**Search over thickness of a film with (11-20) faces for the wanted band gap of MgZn3Se2S2 (P3m1)**

We want the thickness of a film with (11-20) faces at which the band gap of MgZn3Se2S2 (P3m1) comes to 2.415 eV, give or take 0.030 eV, and we are finding it with PBE in VASP 6.6.1. Only 4, 6, 8 and 10 Å are open to us as settings for the runs.

We started at 10 Å and got 2.176 eV. A value that is too low from the very end of the range narrows things down to one side. Our next run therefore used 8 Å, and it returned 2.334 eV.

The last step helped but did not reach the target, so we continued to 4 Å. The result is 2.861 eV. Since the target falls between what we got at 4 Å and at 8 Å, the next run is at 6 Å, between the two. The result is 2.407 eV. This meets the target of 2.415 eV within the tolerance, and the search is finished.